### Search among crystals that contain tin for a target maximum zone-centre phonon frequency without LO shift

The search concerns 10 crystals that contain tin, of which one with a maximum zone-centre phonon frequency without LO shift of 651 cm⁻¹ (within 30 cm⁻¹) is wanted. Each maximum zone-centre phonon frequency without LO shift is calculated separately with PBE in VASP 6.6.1. For each candidate, the volume per atom from earlier calculations is shown in the table.

| candidate | structure | volume per atom (Å³) |
|---|---|---|
| GeSnTe2 | R-3m | 29.931 |
| SnSiO4 | P6_3 | 19.815 |
| SiSn | C2/c | 27.425 |
| ZrGe2Sn | P-4m2 | 30.038 |
| SnS2 | Fd-3m | 24.422 |
| SnPbO3 | P4mm | 14.297 |
| GeSnO4 | Cmmm | 11.156 |
| SiGe4Sn | P3m1 | 25.184 |
| MgInSn2 | Heusler | 26.212 |
| SnSiO4 | I4_1/amd | 11.009 |

Among crystals that contain tin, a lower maximum zone-centre phonon frequency without LO shift is mostly seen where the volume per atom is larger, according to earlier results. This guides the selection. As the first candidate, MgInSn2 is calculated, and its maximum zone-centre phonon frequency without LO shift comes out as 135 cm⁻¹. This is too low, so a crystal with a smaller volume per atom is taken next: SnPbO3, with 14.297 Å³. It gives 604 cm⁻¹. A straight line through the last two results places the target at a volume per atom of about 13.103 Å³. Of the remaining candidates, GeSnO4 comes nearest (11.156 Å³) and gives 744 cm⁻¹. From the results so far and the rule that guided the search, the wanted crystal is expected to have a volume per atom between 11.156 Å³ and 14.297 Å³. No untried candidate falls in this range, so the search is ended here. The closest result was obtained for SnPbO3, with 604 cm⁻¹.